The question is which of these 9 crystals of space group I4/mmm that contain tungsten has a density of 20.94 g/cm³, within 0.40 g/cm³. The density is calculated with LDA in GPAW 26.7.0, one candidate at a time. The following list gives the mean atomic mass of each candidate, known in advance.

```
candidate	mean atomic mass (u)
Re2W	185.4
NbW2	153.5
TaW2	182.9
VW2	139.5
WSi2	80.0
WAs2	111.2
W2Mo	154.5
WGe2	109.7
Al3W	66.2
```

In earlier results for crystals of space group I4/mmm that contain tungsten, the mean atomic mass and the density mostly rise together. A higher mean atomic mass therefore points to a higher density, and that guides the choice. For NbW2, the first candidate, the result is 16.10 g/cm³. The result is below the target, so I moved to a crystal with a higher mean atomic mass, namely Re2W at 185.4 u. It gives 20.92 g/cm³. The value is acceptably close to 20.94 g/cm³, which makes this crystal the answer.